The question was at which pressure the volume per atom of ReCl6 (R-3) reaches 21.765 Å³, within 0.200 Å³. We answered it with r2SCAN+rVV10 calculations in VASP 6.6.1. Runs were only possible at 0, 2, 4 and 6 GPa.

Starting at 0 GPa, we obtained 23.551 Å³.

Because pressure lowers the volume per atom and the last result was too high, the next setting followed directly: 4 GPa. Its run gave 20.717 Å³.

From a linear estimate through the last two runs, the target lay at about 2.5 GPa. We ran the nearest available setting, 2 GPa, and got 21.792 Å³.

The value was within the tolerance, so we stopped after three runs.